For Ta2N (P-3m1), the shortest interatomic distance should reach 2.187 Å, within 0.004 Å. The isotropic strain needed is found with r2SCAN+rVV10 in the unnamed code. The choice is limited to -1.79, 0, +0.35, +0.9 and +4 %, since runs are possible only there.

A first run at 0 % yields 2.171 Å.

So far the result is too low, and stretching the lattice lengthens the bonds. The search therefore continues with +0.9 %, giving 2.188 Å.

The search therefore ends, since the result is within the tolerance.